**Ga5Sb4P (P4/mmm): dependence of the volume per atom on pressure**

Calculations with r2SCAN in the unnamed plane-wave code were used to find the pressure that brings the volume per atom of Ga5Sb4P (P4/mmm) to 21.20 Å³ within 0.09 Å³. The computed settings are restricted to 0, 1.5, 3, 4.5 and 6 GPa.

At 0 GPa, the first calculation yields 21.72 Å³. Because pressure lowers the volume per atom and the present value is too high, setting 1.5 GPa was taken next. It gave 21.16 Å³. This value lies within the tolerance of the target, and the search stops here.